Aim of these runs: find the share of Cl replaced by Br at which the formation energy of Cs2SnI3Cl3 (Fmm2) comes to -1.26 eV/atom within 0.01 eV/atom. Method: PBE, program: the unnamed code. I can only run the calculations at 0, 33.3, 66.7 and 100 %.

At 100 % the first run gives -1.20 eV/atom. The first run already sat at an end of the available settings and gave a value that is too high. Only one direction is left to try. I took 66.7 %, which gives -1.23 eV/atom.

A straight line through the last two runs reaches the target at about 33 %. The nearest available setting is 33.3 %, which gives -1.27 eV/atom. This is close enough to -1.26 eV/atom, and the search ends.